For Ta2PN2Cl (Pc), we search for the biaxial strain in the (010) plane that brings the density to 8.751 g/cm³, accepting any result within 0.020 g/cm³. All runs use PET-MAD-S 1.6 in UPET. Runs are available at -2, -1, 0, +1 and +2 % and at no other settings.

A first calculation at 0 % returns 8.853 g/cm³. The value obtained so far is too high. Since stretching a crystal usually lowers its density, the next run uses +1 %, which gives 8.739 g/cm³. This is within the tolerance, so the search is complete. By interpolation, the setting for exactly 8.751 g/cm³ lies at about +0.89 %.